# A target volume per atom among crystals of space group Pmn2_1

One at a time, 13 crystals of space group Pmn2_1 are calculated with PBEsol in the unnamed code until one shows a volume per atom of 13.766 Å³, within 0.200 Å³. For every candidate the mean atomic mass is already known, as listed below.

| candidate | mean atomic mass (u) |
|---|---|
| Mn2PtRuAs2 | 92.6 |
| TiVO4 | 27.1 |
| ZnCdTe2 | 108.2 |
| CoAuSi2 | 78.0 |
| SiCN2 | 17.0 |
| NbCrO4 | 34.8 |
| HfTiB2 | 62.0 |
| MnCoSeC | 51.2 |
| LuHO2 | 52.0 |
| TaPtSi2 | 108.0 |
| AgIrSi2 | 89.1 |
| CaSO4 | 22.7 |
| NiPtSiGe | 88.6 |

For crystals of space group Pmn2_1, earlier results indicate that the volume per atom is mostly larger where the mean atomic mass is higher. The search uses this as a guide.

1. The first candidate is NiPtSiGe, and its volume per atom comes out as 14.106 Å³.
2. Too high a result calls for a lower mean atomic mass, and CoAuSi2, with 78.0 u, gives 13.814 Å³.

The crystal thus meets the target within the tolerance, and the search ended.